### Finding the share of Ti replaced by Hf that gives Ti2SiGe (Pmmm) the wanted mean nearest-neighbour distance

Question: which share of Ti replaced by Hf brings the mean nearest-neighbour distance of Ti2SiGe (Pmmm) to 2.6345 Å, within 0.0050 Å? We use PBE calculations in CP2K to find out. You can run the calculation at 0, 25, 50, 75 and 100 %, but at no other setting.

Run 1 is at 25 %. We get 2.6591 Å. The result is above the target. To find the direction, we run at 75 %. This gives 2.7020 Å. The last step went the wrong way. So we try 0 %, on the other side. This gives 2.6335 Å. This is close enough to 2.6345 Å. We stop after three runs.